We seek, among 12 crystals of space group I4/mmm, a crystal with a maximum atomic spin moment of 7.19 μB to within 0.20 μB. Each candidate is calculated in turn with PBE+U, using VASP 6.6.1.

Previous calculations have already established the volume per atom of the candidates, and these values are listed here.

```
candidate    volume per atom (Å³)
La2V3Cu2O10                 11.80
Eu2GaOs5Si8                 15.59
SrLa2Cr2O7                  13.19
Gd2Ir2S2O5                  16.23
Gd12In3Fe2                  28.55
Ca4VMn2O10                  11.60
GdIn7Pt2                    23.69
CsK2Ni2F7                   15.56
Ba2MnTeO6                   14.35
Na2CaV2O7                   11.86
Ca4Cr3O10                   11.57
CsNa2Fe2F7                  15.28
```

Earlier results for crystals of space group I4/mmm show that those with a larger volume per atom mostly have a larger maximum atomic spin moment as well, and this guides the choice among the candidates.

1. A first calculation, for Gd2Ir2S2O5, gives 6.85 μB.
2. To raise the result, a crystal with a larger volume per atom is chosen, namely GdIn7Pt2 at 23.69 Å³, and it yields 6.94 μB.
3. Since the result falls short of the target, we turn to a larger volume per atom and take Gd12In3Fe2, with 28.55 Å³, which gives 7.08 μB.

This is the crystal that was sought, and the search ends here.